At which biaxial strain in the (0001) plane does the density of In7As2P5 (R3m) come to 4.82 g/cm³, within 0.01 g/cm³? SevenNet-0 calculations in SevenNet 0.13.0 were used to find out. No runs could be made outside the settings 0, +0.5, +1 and +1.5 %.

At +1.5 %, the initial run yielded 4.74 g/cm³. Because stretching a crystal usually lowers its density, and because the value so far was too low, the search continued with +1 %. This run gave 4.76 g/cm³. The last step went the right way but not far enough, so the next run was at 0 %. It gave 4.82 g/cm³. This satisfied the target value, 4.82 g/cm³, within the tolerance. The search was stopped after three runs.